We look for a crystal with a volume per atom of 10.412 Å³, give or take 0.700 Å³, among 12 crystals of space group P3m1. The volume per atom is computed for one candidate after another, with PET-OMAD-S in UPET.

For every candidate, the mean atomic mass is known in advance. Here they are:

| candidate | mean atomic mass (u) |
|---|---|
| AlB5Sb6 | 67.6 |
| Al3InAs2P2 | 50.9 |
| AlGa2SbAs2 | 73.0 |
| Zr2HfCN2 | 66.8 |
| MgCd3Te2S2 | 85.1 |
| Mg3ZnHg2S6 | 61.0 |
| LuAlP2 | 66.0 |
| Al4Ga2Sb4AsP | 70.0 |
| ZnCdSeS | 72.2 |
| Si7Sn | 39.4 |
| InAuSb2 | 138.8 |
| YSc2Al3N6 | 28.7 |

Earlier results for crystals of space group P3m1 show that those with a higher mean atomic mass mostly have a larger volume per atom, which helps choose where to look next.

The first candidate is Si7Sn, and its volume per atom comes out as 21.580 Å³.

Being too high, this points towards a lower mean atomic mass. The candidate YSc2Al3N6, with a mean atomic mass of 28.7 u, gives 10.214 Å³.

That fits the target of 10.412 Å³, so this crystal is the answer.